We search 15 crystals of space group P3m1 that contain sulfur for one with a minimum direct gap of 2.09 eV to within 0.10 eV. Candidates are calculated one after another using HSE06@PBE in GPAW 26.7.0. Prior to these calculations, the structures were relaxed with PBE. As a guide, the known values of the mean atomic mass are listed below for each candidate.

```
candidate   mean atomic mass (u)
NaLiSO                      19.5
MgZnS2                      38.5
Zn2TeS                      72.6
LaInS3                      70.0
CdPb2SeS2                  111.7
Zn2CdS3                     56.6
Cd5HgSe4S2                  95.2
Mg2Zn4SeS5                  45.8
MgPbSeS                     85.6
Mg3Cd3SeS5                  54.1
ZnBeS2                      34.6
KLiS2                       27.5
MgCd2S3                     57.6
Zn5CdSe3S3                  64.4
RbLiS2                      39.1
```

Among crystals of space group P3m1 that contain sulfur, a higher mean atomic mass has mostly gone together with a smaller minimum direct gap in earlier results, and the choice of candidates is guided by this.

A first calculation for Zn2CdS3 yields 2.37 eV.

With the result above the target, we continue with Zn5CdSe3S3, whose mean atomic mass is higher at 64.4 u. It gives 2.11 eV.

No further crystals need to be examined, since this one meets the target within the tolerance.